The task: find the biaxial strain in the (001) plane at which Pd8Mo (I4/mmm) has an in-plane stress of 2.79 GPa, to within 0.30 GPa. Each run is an r2SCAN calculation in the unnamed code. Only the settings -1.5, -0.75, +0.75 and +1.5 % are available for runs.

The first run, at -0.75 %, gives -1.59 GPa. The current value is too low. Since more stretching needs more tensile stress, we choose +1.5 %, and the result is 2.62 GPa. That is close enough to the target of 2.79 GPa, and we are done after two runs.